**Which share of Se replaced by Te gives Sn4Se3S5 (R3m) the lattice parameter c we want**

The task is to find the share of Se replaced by Te at which Sn4Se3S5 (R3m) has a lattice parameter c of 19.1020 Å, within 0.0400 Å. I use PBEsol calculations in the unnamed code for it. The available runs cover 0, 33.3, 66.7 and 100 %, with nothing in between.

My first run is at 33.3 %. It gives 18.6535 Å.

That is too low, and one run does not tell me which way to go, so I make a second run at 0 %. It gives 18.3829 Å.

The linear estimate from the last two runs puts the target at about 88 %. At 100 %, the closest setting I can use, the value is 19.2502 Å.

The results at 33.3 % and 100 % lie on either side of the target, so 66.7 % is next. It gives 19.0783 Å.

This meets the target 19.1020 Å within the tolerance, so no further runs are needed.